**Screening crystals that contain zirconium for a target formation energy**

Among 11 crystals that contain zirconium, we look for a formation energy of −3.281 eV/atom, within 0.100 eV/atom, and run PBE in CP2K 2026.2 on one candidate at a time.

Earlier calculations give the volume per atom of each candidate, as the table lists.

\begin{tabular}{lrr}
\hline
candidate & structure & volume per atom (Å³) \\
\hline
Zr4PdPt3Si4 & Pm & 16.540 \\
Zr2HfNbSe8 & Pmm2 & 23.708 \\
Zr3Nb2C5 & I4/mmm & 12.391 \\
Zr2HfSnO8 & P-1 & 12.967 \\
ZrSnPb2O6 & I4mm & 14.780 \\
Zr2HfTiO8 & I-4 & 11.253 \\
LaZrTaO6 & P312 & 14.628 \\
ZrHfS4 & Imma & 23.488 \\
KZr2BiO6 & Pmm2 & 14.841 \\
ZrTiNb2Si4 & Pmmn & 16.227 \\
ZrHf3CN3 & Pmm2 & 11.992 \\
\hline
\end{tabular}

The choice follows a trend in earlier results for crystals that contain zirconium: a larger volume per atom usually comes with a higher formation energy.

For Zr2HfNbSe8, the first candidate, we obtain a formation energy of −0.896 eV/atom. The result exceeds the target. We therefore pick LaZrTaO6, whose volume per atom is smaller at 14.628 Å³, and obtain −3.291 eV/atom. With this result the search finds its crystal and stops after two runs.